You wanted to know at which strain along [0001] under uniaxial stress DyY (WC type) has a volume per atom of 28.83 Å³, to within 0.02 Å³. I ran LDA in VASP at several settings to find out. Keep in mind that the calculations can only be done at 0, +0.8, +1.6 and +2.4 %.

At +1.6 %, the first result was 29.07 Å³. With the current value too high, and given that stretching a crystal usually gives it more volume, the sensible next step was +0.8 %. It produced 28.95 Å³. A straight line through the last two runs reaches the target at about 0.00 %. The nearest setting available is 0 %, which gave 28.82 Å³. This lands close enough to the target of 28.83 Å³, and the search ended after three runs.

For reference, here are all of these runs in a table, in the order they were done.

```
strain (%),volume per atom (Å³)
1.6,29.07
0.8,28.95
0,28.82
```